### Reaching a target mean nearest-neighbour distance in CaAlSi (P-6m2) by adjusting the biaxial strain in the (0001) plane

We want to find the biaxial strain in the (0001) plane at which CaAlSi (P-6m2) has a mean nearest-neighbour distance of 2.736 Å, give or take 0.002 Å. To find it, we run r2SCAN calculations in GPAW. The available settings are limited to 0, +0.5, +1 and +1.5 %.

The first run, at +0.5 %, gives 2.716 Å.

Our current value is too low, and stretching a crystal usually moves its atoms apart. The search therefore moves to +1 %, which gives 2.726 Å.

A linear estimate from the last two runs points to about +1.50 %. The nearest setting we can use is +1.5 %, and it gives 2.736 Å.

The result falls within the tolerance, so the search is finished after three runs.

For reference, here are all of these runs again, in the order they were carried out.

```
strain (%),mean nearest-neighbour distance (Å)
0.5,2.716
1,2.726
1.5,2.736
```